Goal: find the biaxial strain in the (001) plane at which SrTi2PbO6 (P4/mmm) has a volume per atom of 11.864 Å³, within 0.030 Å³. We use r2SCAN calculations in VASP. Values are available at -3, -2, -1 and 0 %. Other settings have no entries.

Run 1 is at 0 %. The result is 12.108 Å³. The last value was too high. It is known that stretching a crystal usually gives it more volume. The next run therefore uses −1 %, and the result is 11.954 Å³.

By a straight line through the last two points, the target lies at about −1.6 %. Nearest setting: −2 %. Result: 11.805 Å³. No setting meets the target. −2 % and −1 % are neighbours, and the target of 11.864 Å³ lies between their results. Neither result is within the tolerance. The closest is −2 %, with 11.805 Å³. A straight line between the two results reaches 11.864 Å³ at about −1.6 %.